# Finding the pressure at which CaClF (P4/nmm) reaches a target mean nearest-neighbour distance

To answer at which pressure the mean nearest-neighbour distance of CaClF (P4/nmm) reaches 2.459 Å within 0.002 Å, runs with LDA in CP2K are carried out. Only the settings 0, 2, 4 and 6 GPa were available for the runs.

Starting at 4 GPa, the calculation gives 2.475 Å. It is known that pressure usually brings the atoms closer together. With the present value too high, the next run therefore uses 6 GPa, which yields 2.460 Å. Here the tolerance is met, and the search stops after two runs in total.